The aim is to find, among 12 crystals of space group P4mm, one with a maximum atomic spin moment of 2.91 μB, within 0.20 μB. We calculate the maximum atomic spin moment for one candidate at a time with PBE+U in VASP 6.6.1.

The volume per atom of every candidate is already known from earlier calculations:

| candidate | volume per atom (Å³) |
|---|---|
| Eu2Cu4Si3Ge | 17.47 |
| Na2MnCuF6 | 14.03 |
| La3GdBr4O4 | 24.21 |
| NaCo2BiO6 | 12.76 |
| Gd2Ga7Au | 20.06 |
| KV2FeO6 | 14.79 |
| BaEu3Cl4F4 | 21.30 |
| LaEuGa7Ni | 20.03 |
| NaTi2FeO6 | 13.30 |
| HfVPb2O6 | 13.91 |
| SrEuMg5Si3 | 23.91 |
| TlCo2BiO6 | 13.52 |

Earlier results for crystals of space group P4mm show that those with a larger volume per atom mostly have a larger maximum atomic spin moment. This helps decide which candidate to try next.

Starting with Gd2Ga7Au, we get 6.94 μB. The result is above the target, so the next candidate should have a smaller volume per atom. NaCo2BiO6, with 12.76 Å³, comes out at 3.00 μB. That matches the target of 2.91 μB, so the search ends here.